## Crystals that contain arsenic: selection by density of states near the Fermi level

Among 10 crystals that contain arsenic, a crystal is sought whose density of states near the Fermi level equals 0.547 states/eV per atom, within 0.020 states/eV per atom. Each candidate is calculated in turn with PBEsol+D3(BJ) in GPAW. The calculations start from structures previously relaxed with PBEsol. Listed below is the mean atomic mass of each candidate, known before the search.

| candidate | mean atomic mass (u) |
|---|---|
| ZnSiAs2 (R3m) | 61 |
| Ga2SbAsP2 (Imm2) | 66 |
| GePbAs2 (R3m) | 107 |
| InAs (C2/m) | 95 |
| InSbAsP (Pmm2) | 86 |
| In3Sb2As (P-3m1) | 110 |
| GaInSbAs (P3m1) | 95 |
| MgSiAs2 (P3m1) | 51 |
| Ga3As2N (P3m1) | 62 |
| Al2GaAsN2 (I-4m2) | 38 |

For crystals that contain arsenic, earlier results indicate that the density of states near the Fermi level is mostly higher where the mean atomic mass is higher. This trend guides the choice. As a starting point, Al2GaAsN2 is calculated, giving a density of states near the Fermi level of 0.154 states/eV per atom. The value is below the target. Moving to a higher mean atomic mass, the search turns to InAs (95 u), which gives 0.518 states/eV per atom. Since the result falls short of the target, the next candidate is GePbAs2, with a higher mean atomic mass of 107 u. Its result is 0.407 states/eV per atom. For GePbAs2, the result departs from the target instead of approaching it, so the mean atomic mass alone does not decide the outcome. The search goes on. A higher mean atomic mass is needed after this low result, and In3Sb2As, at 110 u, is calculated next, giving 0.545 states/eV per atom. The search concludes with In3Sb2As, whose value of 0.545 states/eV per atom meets the target.